The question was which of 15 crystals that contain nickel had a volume per atom of 11.23 Å³, within 0.40 Å³. I calculated the volume per atom for one candidate at a time with PBE in GPAW.

I already had the mean atomic mass for all candidates:

| candidate | mean atomic mass (u) |
|---|---|
| CoNiPd2 (Cmmm) | 82.62 |
| HfNi2SnO6 (R3) | 51.06 |
| CoNi2Pd (P4/mmm) | 70.68 |
| NiO2 (Fd-3m) | 30.23 |
| TiNbAl2Ni4 (P4/mmm) | 53.69 |
| ZnNiCu2 (P4/mmm) | 62.79 |
| BaNiSnTe4 (I-4) | 117.88 |
| Hf2TiNiSi4 (Pm) | 71.98 |
| AlNiCu2 (Cmmm) | 53.19 |
| MnNi2Ge2 (Cmcm) | 63.52 |
| NiPdBi2 (P-3m1) | 145.77 |
| Ni3N (P6_322) | 47.52 |
| NiIrSi4 (P4/mmm) | 60.54 |
| CoNiRu2Si8 (C2/m) | 45.37 |
| FeCoNi2 (Pmm2) | 58.04 |

In earlier results for crystals that contain nickel, the volume per atom was mostly larger when the mean atomic mass was higher, which I used to pick the next candidate. The first candidate was AlNiCu2, and its volume per atom came out as 12.31 Å³. Too high, so I moved to a lower mean atomic mass and tried Ni3N, whose mean atomic mass is 47.52 u. The result was 9.92 Å³. The result fell short, so the next pick was HfNi2SnO6, which has a higher mean atomic mass (51.06 u). That gave 11.50 Å³. With this crystal inside the tolerance, the search was complete after three runs.